# A search for effective hole mass among crystals of two elements

Target: an effective hole mass of 0.437 mₑ, within 0.100 mₑ. Candidates: 8 crystals of two elements. Method: PBEsol+D3 in GPAW, one calculation per candidate. For the record, r2SCAN+D3(BJ) was used to relax the crystal structures before these values were calculated. Earlier calculations already give the band gap of each candidate:

```
candidate	band gap (eV)
H11C19 (P2_1/c)	1.29
AsI3 (R-3)	2.11
AlSe (P-6m2)	1.13
InSe (P-6m2)	0.30
BrF3 (Cmc2_1)	2.19
BeCl2 (Ibam)	6.51
HgS (Pnma)	1.38
GaSe (P-6m2)	0.89
```

Earlier results for crystals of two elements show that those with a larger band gap mostly have a larger effective hole mass, which helps guide the choice.

We start with H11C19. Its effective hole mass comes out at 3.220 mₑ. Too high, so the next pick has a smaller band gap. That is InSe, at 0.30 eV, and it comes out at 0.108 mₑ. Joining the last two results with a straight line suggests a band gap near 0.40 eV. Among those left, GaSe is nearest with 0.89 eV. It comes out at 0.240 mₑ. Since the value falls short, we turn to AlSe, with a larger band gap of 1.13 eV. The result is 0.442 mₑ. That is a match, which ends the search after four runs.